Task: find the strain along [001] under uniaxial stress at which Ga4Bi2SbP (I-42m) has a density of 5.93 g/cm³ ± 0.01 g/cm³, using PBE in CP2K. Calculations are limited to the settings 0, +1.5, +3 and +4.5 %.

At +3 %, the first result is 5.98 g/cm³.

The current result is too high. Because stretching a crystal usually lowers its density, the step goes to +4.5 %. It gives 5.94 g/cm³.

The result is close enough to 5.93 g/cm³, and the search ends here.